The question is at which biaxial strain in the (111) plane the mean nearest-neighbour distance of NaI (rock salt) reaches 3.239 Å, within 0.001 Å. Calculations with TPSS in VASP 6.6.1 answer it. No settings other than -1, -0.5, 0, +0.5 and +1 % were accessible to the calculations.

The first run, at 0 %, gives 3.251 Å. The result is too high, and because stretching a crystal usually moves its atoms apart, the search moves to −0.5 %, where the value is 3.245 Å. A straight line through the last two runs reaches the target at about −1.00 %. The nearest available setting, −1 %, gives 3.239 Å. The result meets the target of 3.239 Å within the tolerance, so the search stops here.